This search looks for the share of Al replaced by Sc that brings the volume per atom of GaAlAs2 (P3m1) to 24.9 Å³. A deviation of up to 0.1 Å³ is accepted. All runs use PET-MAD-S 1.6 in UPET. Only the settings 0, 33.3, 66.7 and 100 % were available for the runs.

The starting point is 100 %. It gives 25.7 Å³. Since the first setting lies at one end of the range, a result that is too high leaves only one side open. The search moves to 66.7 %. This run gives 24.9 Å³. This value meets the target of 24.9 Å³ within the tolerance. The search is complete.